## Picking from oxygen vacancies in crystals that contain oxygen a crystal with the right defect formation energy

Here is the search for a defect formation energy of 6.626 eV, within 0.100 eV, among 12 oxygen vacancies in crystals that contain oxygen. The defect formation energy was calculated for one candidate at a time, with PBE in VASP 6.6.1.

Earlier calculations already give us the maximum shift of a host atom for every candidate, listed here:

\begin{tabular}{lrrr}
\hline
candidate & crystal structure & defect & max. shift of a host atom (Å) \\
\hline
GeSnO4 & Cmmm & O vacancy (next to 2 Ge and 1 Sn), cell of 23 atoms & 0.770 \\
LuYO3 & R32 & O vacancy (site 2 of 2), cell of 29 atoms & 0.073 \\
Mg2ZnO3 & P-3m1 & O vacancy (next to 6 Mg), cell of 23 atoms & 0.017 \\
Hf2SiSnO8 & Cmm2 & O vacancy (site 4 of 4), cell of 23 atoms & 0.443 \\
YAuO2 & P6\_3/mmc & O vacancy, −1.5\% biaxial strain in the (0001) plane, cell of 31 atoms & 0.849 \\
Ga2SiO5 & Pnma & O vacancy (site 2 of 4), cell of 31 atoms & 0.507 \\
CsLiSO4 & P6\_3 & O vacancy (5-fold site), cell of 27 atoms & 0.291 \\
Zn2Al3InO8 & Cm & O vacancy (site 8 of 8), cell of 27 atoms & 0.289 \\
Ba2MgReO6 & Fm-3m & O vacancy, cell of 29 atoms & 0.120 \\
K2TaNbO6 & P4mm & O vacancy (next to 1 Ta), cell of 29 atoms & 0.208 \\
ZnCdO2 & P3m1 & O vacancy (next to 3 Cd and 1 Zn), cell of 35 atoms & 0.324 \\
KNiP3O9 & R3 & O vacancy (site 3 of 3), cell of 27 atoms & 0.188 \\
\hline
\end{tabular}

I chose candidates with one trend in mind: in earlier results for oxygen vacancies in crystals that contain oxygen, those with a larger maximum shift of a host atom tend to have a lower defect formation energy. The search began with the O vacancy in ZnCdO2, giving 1.980 eV. Too low, so I moved to a crystal with a smaller maximum shift of a host atom, namely the O vacancy in Mg2ZnO3 (0.017 Å), which gave 6.606 eV. So this is the crystal in question, and the search ended after two runs.